Using rev-vdW-DF2 in Quantum ESPRESSO, we search for the biaxial strain in the (010) plane at which the volume per atom of BN (Fmm2) equals 9.1 Å³, give or take 0.1 Å³. Calculations are available only at 0, +1.5, +3 and +4.5 %, so the answer has to be one of these settings.

Starting at +3 %, we find 9.6 Å³. +1.5 % is the next choice: the value is too high, and stretching a crystal usually gives it more volume. It yields 9.3 Å³. From a straight line through the two latest points, the target should lie at roughly +0.5 %. A run at 0 %, the nearest setting to this, yields 9.0 Å³. That is close enough to 9.1 Å³, and the search stops after three runs.